## Screening crystals that contain cadmium for a target minimum direct gap

Which of 9 crystals that contain cadmium has a minimum direct gap of 2.524 eV, to within 0.080 eV? To answer this, the minimum direct gap is calculated candidate by candidate with LAK, using VASP. As a preliminary step, the crystal structures had been relaxed with PBE, and these structures were then used unchanged. For every candidate the mean atomic mass is known in advance, and it is given in the table below.

```json
[
  {"candidate": "Mg4CdSe5", "structure": "R3m", "mean atomic mass (u)": 60},
  {"candidate": "CdAs2O6", "structure": "P-31m", "mean atomic mass (u)": 40},
  {"candidate": "VCdAgO4", "structure": "Pnma", "mean atomic mass (u)": 48},
  {"candidate": "Mg2Zn5CdTe8", "structure": "R3m", "mean atomic mass (u)": 94},
  {"candidate": "Mg3CdS4", "structure": "Pm-3m", "mean atomic mass (u)": 39},
  {"candidate": "Be3Cd3Se5S", "structure": "P3m1", "mean atomic mass (u)": 66},
  {"candidate": "CdSnO3", "structure": "Pnma", "mean atomic mass (u)": 56},
  {"candidate": "SrCd2Sb2", "structure": "P-3m1", "mean atomic mass (u)": 111},
  {"candidate": "Cd5Hg3SeS7", "structure": "R3m", "mean atomic mass (u)": 92}
]
```

In earlier results for crystals that contain cadmium, those with a higher mean atomic mass have mostly shown a smaller minimum direct gap, and the selection of candidates relies on this.

1. The first candidate is CdAs2O6, for which the minimum direct gap comes out as 3.061 eV.
2. Because the last result is too high, we move to CdSnO3, whose mean atomic mass of 56 u is higher. The calculation yields 1.565 eV.
3. By a straight line through the last two results, the target lies near a mean atomic mass of 46 u. VCdAgO4 comes closest among the rest (48 u) and gives 2.504 eV.

With this value inside the tolerance, the crystal sought has been found, and the search ends after three runs.